Finding the biaxial strain in the (0001) plane at which AlGa5As6 (P3m1) reaches a target mean nearest-neighbour distance

Which biaxial strain in the (0001) plane gives AlGa5As6 (P3m1) a mean nearest-neighbour distance of 2.415 Å? We accept results within 0.002 Å. The calculations use VASP with PBEsol. The choice is limited to -2.4, -1.2, 0, +1.2 and +2.4 %. A run at a setting in between is not possible.

We start at 0 %. The result is 2.451 Å.

So far the result is too high. Because stretching a crystal usually moves its atoms apart, the next setting is -2.4 %. It gives 2.416 Å.

The value matches 2.415 Å within the tolerance, and no further run is needed.